Searching crystals of space group I-4m2 for a target formation energy

The task is to find, among 9 crystals of space group I-4m2, one with a formation energy of -0.70 eV/atom, to within 0.04 eV/atom. Each candidate is calculated separately with PBE in Quantum ESPRESSO. Before the search begins, the mean atomic mass is already available for every candidate, as shown below.

```
candidate   mean atomic mass (u)
SiPb                       117.6
SnPb                       163.0
Mg5TeSe2S2                  47.1
ZrSi2Ge3                    60.9
GePb                       139.9
Zn3Te2S                     80.6
Zn4HgS5                     62.2
MnCdTeSe                    93.5
SrMgTa2N4                   66.2
```

For crystals of space group I-4m2, previous results suggest a simple guide: where the mean atomic mass is higher, the formation energy is mostly higher as well. The candidates are picked with this in mind.

First calculated is SiPb, and the result is 0.56 eV/atom.

Because this is too high, we try Mg5TeSe2S2, which has a lower mean atomic mass (47.1 u), and obtain -1.23 eV/atom.

The last two points, on a straight line, reach the target at a mean atomic mass near 68.0 u. The nearest candidate still untried is SrMgTa2N4 (66.2 u), which gives -0.73 eV/atom.

That is within the tolerance of the target, and this crystal is the one we wanted.